The biaxial strain in the (001) plane is sought at which NbCoRhRu (Pmmm) has a Fermi velocity of 3.771 ×10⁵ m/s (tolerance 0.020 ×10⁵ m/s). Runs are done with LDA in SIESTA 5.4.2. Prior to these calculations, all structures had been relaxed with PBEsol. Calculations are restricted to the settings 0, +1.5, +3 and +4.5 %.

A first run at 0 % gives a value of 3.980 ×10⁵ m/s. Setting +3 % was chosen next. The first run, at the end of the available range, had given a value above the target, which leaves only settings on one side. The run with +3 % gives 3.764 ×10⁵ m/s. This is within tolerance of the target, and the search ends.